Question: which of 8 films that contain gold has a net spin moment per atom of 1.886 μB, within 0.009 μB? Method: PBE in VASP, one candidate per run.

Earlier calculations provide these values of the mean nearest-neighbour distance:

```
candidate         crystal structure                     film  mean nearest-neighbour distance (Å)
Ni2AuPt(110)                      –   8 Å, Au at the surface                                 2.58
Ni2Au5Pd3(11-20)                  –   7 Å, Ni at the surface                                 2.65
NiAu2Pd(110)                 P4/mmm                    8.3 Å                                 2.67
Zn2CoAu(110)                 P4/mmm                    6.6 Å                                 2.56
TiAu3(100)                   I4/mmm                    6.4 Å                                 2.79
Fe2CoAu(110)                   Pmmm                    6.5 Å                                 2.44
Ni3Au2(111)                       –  10 Å, Au at the surface                                 2.47
Na2Ni2Au(100)                     –   7 Å, Ni at the surface                                 2.64
```

Among films that contain gold, those with a larger mean nearest-neighbour distance mostly have a smaller net spin moment per atom. The search uses this as a guide.

1. The search starts with Ni3Au2(111). The result is 0.346 μB.
2. The result is below the target. The next candidate should have a smaller mean nearest-neighbour distance. Fe2CoAu(110), at 2.44 Å, gives 1.889 μB.

That is close enough to 1.886 μB. This crystal is the one looked for.